Finding the biaxial strain in the (0001) plane that gives BN (wurtzite) a set minimum direct gap

The task is to set the biaxial strain in the (0001) plane so that the minimum direct gap of BN (wurtzite) is 10.35 eV, give or take 0.02 eV. We use G0W0@PBE calculations in VASP. The structures used here come from an earlier relaxation with PBEsol. The runs are limited to -0.75, 0, +0.75 and +1.5 %.

The first result, at 0 %, is 10.24 eV. This is too low. One run does not show which way to go. So we make a second run at +1.5 %. It gives 10.02 eV. We draw a straight line through the last two results. It meets the target at about -0.75 %. So we run at -0.75 %, the closest available setting, and get 10.34 eV. This result is within the tolerance. The search took three runs in total.

Table of all runs, in the order they were carried out:

| strain (%) | minimum direct gap (eV) |
|---|---|
| 0 | 10.24 |
| 1.5 | 10.02 |
| -0.75 | 10.34 |